Finding the biaxial strain in the (111) plane that gives ZnCu (CsCl type) a chosen volume per atom

The task is to find the biaxial strain in the (111) plane at which ZnCu (CsCl type) has a volume per atom of 12.551 Å³, give or take 0.040 Å³. We use PBEsol in VASP 6.6.1 and try one setting after another. Only -2, -1, 0, +1 and +2 % are available as settings for the runs, and any answer must be chosen from among them.

A first run at 0 % gives us 12.362 Å³. With a value that is too low, we can use what physics tells us to pick the next setting. In this case stretching a crystal usually gives it more volume, which points toward +2 %, and that setting gives 12.727 Å³. A linear estimate from the last two runs points to roughly +1.0 %. The nearest setting we can use is +1 %, which gives 12.533 Å³. The result lies within the tolerance, which means the search is finished. Reaching 12.551 Å³ took three runs.